Among 11 single layers, we look for one with an electron affinity of 3.84 eV within 0.10 eV, calculating candidates one at a time with revPBE+D3(BJ) in VASP. Values of band gap for all candidates, taken from earlier calculations, are as follows.

\begin{tabular}{lr}
\hline
candidate & band gap (eV) \\
\hline
Bi2PICl2 & 1.2 \\
PbI2 & 2.7 \\
BN & 4.6 \\
AlN & 3.0 \\
Al2BN3 & 3.3 \\
Sb2PICl2 & 1.0 \\
Si2CO2 & 2.8 \\
BiSbTeSe2 & 1.0 \\
AlB2N3 & 3.8 \\
GaSe & 2.2 \\
Sb2TeSe2 & 0.9 \\
\hline
\end{tabular}

The choice uses the trend found earlier for single layers: a larger band gap mostly comes with a smaller electron affinity. The first candidate, BN, gives 1.09 eV. This is too low, so a crystal with a smaller band gap follows: GaSe (2.2 eV), which gives 3.58 eV. The value falls short of the target, so Bi2PICl2, with a smaller band gap of 1.2 eV, comes next and gives 3.76 eV. It is thus the crystal sought, identified after three runs.